Finding a crystal with a given substitution energy among point defects in crystals that contain boron

The question was which of 9 point defects in crystals that contain boron had a substitution energy of 4.600 eV, within 0.100 eV. We calculated the substitution energy one candidate at a time, with LDA in VASP. Earlier calculations had already given us the distance to the site's neighbours of all the candidates. They are listed here.

| candidate | crystal structure | defect | mean distance to neighbours (Å) |
|---|---|---|---|
| AlB3As2P2 | R3m | Ge-doped, cell of 32 atoms | 2.0558 |
| LaNiBN | P4/nmm | Zn-doped, cell of 32 atoms | 2.1695 |
| BN | wurtzite | O-doped, cell of 36 atoms | 1.6521 |
| Re2B | I4/mcm | Cr-doped, cell of 24 atoms | 2.6416 |
| Al5BP2N4 | P3m1 | Se-doped, cell of 48 atoms | 2.1182 |
| In5BN6 | P31m | Sn-doped, cell of 36 atoms | 2.1565 |
| Nb3B2 | P4/mbm | C-doped, cell of 30 atoms | 1.7657 |
| AlB5N6 | Cm | C-doped, cell of 48 atoms | 1.6086 |
| ScB2 | P6/mmm | O-doped, cell of 24 atoms | 2.0577 |

Earlier results for point defects in crystals that contain boron showed that those with a larger distance to the site's neighbours mostly had a lower substitution energy. We used that to guide the choice. The search began with Cr-doped Re2B, at −0.653 eV. Since the result was below the target, we moved to a smaller distance to the site's neighbours and took O-doped BN (1.6521 Å), which gave 2.932 eV. The value was too low. Next came C-doped AlB5N6, a crystal with a smaller distance to the site's neighbours (1.6086 Å), and it gave 4.584 eV. So this crystal was the one, and the search ended.